Goal of this workflow: a mean nearest-neighbour distance of 2.6408 Å (within 0.0007 Å) for Sn3Se4S2 (R3), reached by adjusting the pressure. Each run is a PBE+D3(BJ) calculation in VASP 6.6.1. Only the following settings are available for runs: 0, 0.5, 1, 1.5 and 2 GPa.

To begin, we calculate at 0.5 GPa. The result is 2.6508 Å. We know that pressure usually brings the atoms closer together. With the current value too high, the workflow steps to 1.5 GPa and obtains 2.6439 Å. The last two results, joined by a straight line, point to about 1.95 GPa. Running at the nearest available setting, 2 GPa, gives 2.6407 Å. This is within the tolerance of the target, so the search stops here.